This entry records a search among 10 crystals of space group C2/m for one with a maximum instantaneous d-shell moment of 1.331 μB, to within 0.060 μB. Candidates are calculated one after another using PBEsol+DMFT in w2dynamics. All calculations start from geometries relaxed with HSE06. The calculations assume a paramagnet at 600 K. The maximum lasting d-shell moment of each candidate is known from earlier calculations and is listed below.

```
candidate	max. lasting moment of a d shell (μB)
NbAlO4	0.000
V2Zn2O7	0.000
Ba2CuP2O8	0.858
MgVO2	2.884
Ca2YRuO6	2.395
Co2As2O7	2.921
Ca2LuRuO6	2.385
Ca2ScRuO6	2.355
Mn2As2O7	4.866
Sr2ScRuO6	2.332
```

Among crystals of space group C2/m, a larger maximum lasting d-shell moment has in earlier results mostly gone with a larger maximum instantaneous d-shell moment, and the selection is made accordingly.

1. First, Ca2ScRuO6 was calculated, giving 2.667 μB.
2. Too high. Following the rule of thumb, NbAlO4 was chosen next for its smaller maximum lasting d-shell moment of 0.000 μB, and it gave 1.373 μB.

This identifies the crystal in question, and no further candidates were examined.